**Screening films that contain selenium for a target ionisation energy**

Target: an ionisation energy of 5.18 eV, within 0.04 eV, among 10 films that contain selenium. Each candidate is calculated with PBEsol in SIESTA, one after the other. A prior relaxation with r2SCAN provided the crystal structures for these calculations.

For each candidate, the band gap is already known from earlier calculations:

```
candidate,crystal structure,film,band gap (eV)
InAgSe2(110),I-42d,6.6 Å,1.503
Lu2Se3(010),Immm,5.5 Å,1.855
Cd3TeSe2(110),Cmc2_1,13.0 Å,1.309
ZnSe(11-20),wurtzite,8.1 Å,2.421
Sn3TeSeS(11-20),P3m1,8.5 Å,0.832
ZrSeO(100),P4/nmm,5.5 Å,0.850
MgZn4SeS4(11-20),R3m,5.8 Å,2.733
Cd4Te2SeS(11-20),R3m,4.4 Å,2.228
Cd5SeS4(11-20),R3m,6.2 Å,1.883
Cu2GeSe3(100),Imm2,4.0 Å,0.806
```

In films that contain selenium, the ionisation energy is mostly higher when the band gap is larger, as earlier results show. The search uses this trend to pick candidates.

Calculation of Sn3TeSeS(11-20) comes first and gives 4.51 eV. Since the value is below the target, a crystal with a larger band gap is chosen next. This is Lu2Se3(010), at 1.855 eV, and it gives 5.66 eV. Linear estimate from the last two results: a band gap of about 1.428 eV. Nearest candidate left: InAgSe2(110), with 1.503 eV, giving 5.64 eV. The result lies above the target. Next is ZrSeO(100), whose band gap of 0.850 eV is smaller, and the calculation gives 4.88 eV. Drawing a straight line through the last two results places the target near a band gap of 1.108 eV. Next is Cd3TeSe2(110) (1.309 eV), which gives 5.63 eV. Result of the search: no match. Over five runs, the computed values together with the search rule have placed the expected band gap between 0.850 eV and 1.309 eV, and no untried candidate is in that range. The closest value obtained is 4.88 eV for ZrSeO(100).